### Adjusting the minimum direct gap of CuBSe2 (I-42d) by varying the strain along [110] under uniaxial stress

Which strain along [110] under uniaxial stress brings the minimum direct gap of CuBSe2 (I-42d) to 1.451 eV, within 0.010 eV, was established by successive rVV10 calculations with Quantum ESPRESSO 7.5. All calculations start from geometries that had been relaxed with r2SCAN. Calculations are available only at -3, -1.5, 0, +1.5 and +3 %, so the search is confined to these settings.

At +3 %, the initial run yields 1.307 eV. With the first run placed at one end of the range of settings and its result too low, the remaining candidates all lay on one side, and the following run, at 0 %, gave 1.453 eV. That result falls within the tolerance, which brought the search to an end. The runs suggest, on interpolation, that exactly 1.451 eV is reached at about +0.04 %.